The search looks among 14 crystals of space group Pmmm for one with a longitudinal speed of sound of 5.27 km/s ± 0.09 km/s. Candidates are calculated one by one with MACE-MPA-0 in MACE. Earlier calculations give the mean nearest-neighbour distance of each candidate, listed below.

```
candidate    mean nearest-neighbour distance (Å)
ScNbGa2                                     2.85
FeNiPdPt                                    2.66
Fe3Ni5Pt4                                   2.60
MnFe2Ni7Pt2                                 2.55
ZrHf3C3N                                    2.31
NbCoRuMo                                    2.70
Fe2CoNi3Pt2                                 2.60
ScZrGa2                                     2.95
BaSrTiSnO6                                  2.17
TiCoPtRu                                    2.66
HfSiSn2O8                                   1.98
FeNiPt2                                     2.66
BaSrZrTiO6                                  2.19
ZrHf3N4                                     2.25
```

Earlier results show a trend for crystals of space group Pmmm. Those whose mean nearest-neighbour distance is larger mostly have a lower longitudinal speed of sound, and this guides the selection.

First, ZrHf3C3N is calculated. Its longitudinal speed of sound is 7.04 km/s. That is too high, so a crystal with a larger mean nearest-neighbour distance comes next: ScNbGa2, with a mean nearest-neighbour distance of 2.85 Å. It gives 5.35 km/s. This is the crystal the search was looking for.